We seek the share of Ga replaced by In at which GaAs (zinc blende) has a density of 5.01 g/cm³, to within 0.01 g/cm³. The density is calculated with PBE using CP2K 2026.2. Consider only 0, 25, 50, 75 and 100 %, since runs at any other setting are not possible here.

We begin at 25 % and obtain 5.09 g/cm³.

Too high. To learn which way to move, a second run follows at 75 %, giving 5.23 g/cm³.

The value moved away from the target, so we turn to 0 % on the other side. The result is 5.02 g/cm³.

This meets the target of 5.01 g/cm³ within the tolerance. The search ends after three runs.